Out of 9 crystals of space group P4/mmm that contain oxygen, I want one whose Young's modulus comes to 123.34 GPa within 5.00 GPa. The calculations use SevenNet-l3i5 in SevenNet 0.13.0, and I do them for one candidate at a time.

The candidates and their mean nearest-neighbour distances, taken from earlier calculations, are listed below.

```
candidate   mean nearest-neighbour distance (Å)
La2AlFeO6                                2.0670
Ba3ZnP2O                                 2.4893
Sr2NbRuO6                                2.1490
KNaTa2O6                                 2.1621
Sr2FeBiO6                                2.1801
Ba2GaSbO6                                2.1700
Ba2TaAlO6                                2.1543
Sr3Fe2CoO6                               2.1823
BaRu2SnO6                                2.1552
```

Earlier results for crystals of space group P4/mmm that contain oxygen show that those with a larger mean nearest-neighbour distance mostly have a lower Young's modulus. This relation guides the choice among the candidates.

I began with KNaTa2O6. Its Young's modulus comes out as 267.40 GPa. The value lies above the target, which points to a larger mean nearest-neighbour distance. The next candidate is Sr3Fe2CoO6, with 2.1823 Å, and it yields 120.12 GPa. This is the crystal I was looking for, so the search ends here.